### On the biaxial strain in the (0001) plane required for a given mean nearest-neighbour distance of ZnSe (wurtzite)

For ZnSe (wurtzite), the biaxial strain in the (0001) plane is sought at which the mean nearest-neighbour distance comes to 2.4884 Å, within 0.0008 Å. Each run is a calculation with PBE in GPAW 26.7.0. The set of settings at which calculations were possible is limited to -3, -1.5, 0, +1.5 and +3 %.

The search begins at 0 %, where the value obtained is 2.4793 Å. The search has so far produced a value that is too low. As stretching a crystal usually moves its atoms apart, the next run is made at +3 %, which returns 2.4907 Å. The target therefore lies between the results at 0 % and +3 %, and the next calculation is placed at +1.5 %, between the two. It gives 2.4887 Å. The target is thus reached within the tolerance, and the search ends here.